### Search over biaxial strain in the (001) plane for a chosen volume per atom of B2SbAs (P-4m2)

At which biaxial strain in the (001) plane does the volume per atom of B2SbAs (P-4m2) reach 15.64 Å³, within 0.05 Å³? I answer this with r2SCAN calculations in VASP 6.6.1. The workflow only runs at a fixed set of settings, so I can choose among -2, -1, 0, +1 and +2 % and no other values.

I start at 0 %, which gives 15.88 Å³. So far the result has been too high. Stretching a crystal usually gives it more volume, which is why I chose -2 % for the next run. The result was 15.41 Å³. Drawing a straight line through the last two points, I expect the target at about -1.0 %. The run at -1 %, the nearest setting, gives 15.65 Å³. With 15.65 Å³ at -1 %, the target of 15.64 Å³ is reached within tolerance after three runs.